Goal: an electron affinity of 4.54 eV (within 0.02 eV) for BiSbTe2Se (single layer), reached by changing the strain along a shortest lattice vector under uniaxial stress. Calculations were done with PBEsol in GPAW. Calculations could be set up at -3, -1.5, 0, +1.5 and +3 % and at no other settings.

We started at 0 %, which gave 4.48 eV. Because the value was too low and one run gave no direction, we made a second run at -1.5 %. It came out at 4.39 eV.

Drawing a straight line through the last two results put the target near +1.0 %. The closest setting we could use was +1.5 %. It gave 4.58 eV. Results for 0 % and +1.5 %, two neighbouring settings, enclosed the target of 4.54 eV. Both lay outside the tolerance, so the search stopped without a match. Of the two, +1.5 % was closer with 4.58 eV, and a linear estimate put the target at about +0.9 %.